Searching crystals of space group Amm2 that contain selenium for a chosen band gap

Among 11 crystals of space group Amm2 that contain selenium, one with a band gap of 0.94 eV within 0.04 eV is the goal. We compute the band gap candidate by candidate with r2SCAN in GPAW. The table below collects the volume per atom of every candidate, taken from earlier calculations.

```
candidate	volume per atom (Å³)
CdCu2SnTeSe3	25.961
SnPbSeS	26.931
Mg3ZnTeSe2S	26.106
ZnCd3TeSe2S	27.687
ZnCd3Se4	27.116
ZnCd3Te2Se2	30.098
ZnCd3Te3Se	31.640
Cu4Hg2GeSnSe8	24.084
Cu6SbAsSe8	22.135
ZnCd3TeSe3	28.584
ZnHg3TeSe2S	28.362
```

The choice follows a trend from earlier results for crystals of space group Amm2 that contain selenium: those with a larger volume per atom mostly have a larger band gap.

First in line is ZnHg3TeSe2S, with a calculated band gap of 0.00 eV. Too low, so we pick a crystal with a larger volume per atom. The choice is ZnCd3Te3Se, at 31.640 Å³, which gives 1.10 eV. A linear estimate calls for a volume per atom of about 31.163 Å³. The nearest candidate still untried is ZnCd3Te2Se2, at 30.098 Å³, and its result is 0.92 eV. This crystal fits the target of 0.94 eV, and the search concludes after three runs in total.